## Finding a crystal with a chosen maximum zone-centre phonon frequency without LO shift among crystals that contain lead

Among 11 crystals that contain lead, one with a maximum zone-centre phonon frequency without LO shift of 354 cm⁻¹ is wanted. Results within 20 cm⁻¹ count as a match. The maximum zone-centre phonon frequency without LO shift comes from PBEsol calculations in the unnamed plane-wave code, done for one candidate after another. Earlier calculations give the mean nearest-neighbour distance for every candidate. We collect them in the following table.

| candidate | structure | mean nearest-neighbour distance (Å) |
|---|---|---|
| AuPb4 | Ccce | 2.94 |
| ZrTi2Pb3O9 | Cmmm | 2.09 |
| Zn2Pb2TeSe2S | P3m1 | 2.57 |
| ZrHfPb2O6 | P4/mmm | 2.23 |
| HfPbO3 | R3m | 2.11 |
| Ba2TiPbO6 | Fm-3m | 2.17 |
| Zn3PbTe4 | P6_3mc | 2.69 |
| Ti12TlSnPb2 | P-6m2 | 2.88 |
| Li2SiPb | P6_3/mmc | 2.80 |
| Si2Ge3Pb | I-4m2 | 2.47 |
| ZrTiPb2O6 | Amm2 | 2.03 |

Earlier results for crystals that contain lead show a trend. Those with a larger mean nearest-neighbour distance mostly have a lower maximum zone-centre phonon frequency without LO shift. We use this to guide the choice.

I started with ZrTi2Pb3O9. The calculation gives 797 cm⁻¹. This is too high. The next choice is Zn3PbTe4, which has a larger mean nearest-neighbour distance of 2.69 Å. Its result is 178 cm⁻¹. Since the value is too low, the search moves to a smaller mean nearest-neighbour distance. The next candidate is Si2Ge3Pb, with 2.47 Å. It gives 368 cm⁻¹. This crystal meets the target. No further candidates need to be checked.